We searched for the pressure that brought the phonon-limited resistivity at 300 K of TaN (P-62m) to 10.59 μΩ cm, to within 0.04 μΩ cm, using r2SCAN calculations in the unnamed plane-wave code. Only a fixed set of settings was available for the simulations: 0, 3, 6 and 9 GPa.

The first run, at 0 GPa, gave 11.17 μΩ cm. Since the first run, at one end of the settings, had landed too high, the remaining candidates all lay on one side of it. The calculation at 3 GPa followed and returned 10.87 μΩ cm. Fitting a straight line to the last two runs gave an estimate of about 5.8 GPa. The closest available setting was 6 GPa, and it yielded 10.59 μΩ cm. This result fell within the tolerance, so no further runs were needed. In all, the search took three runs.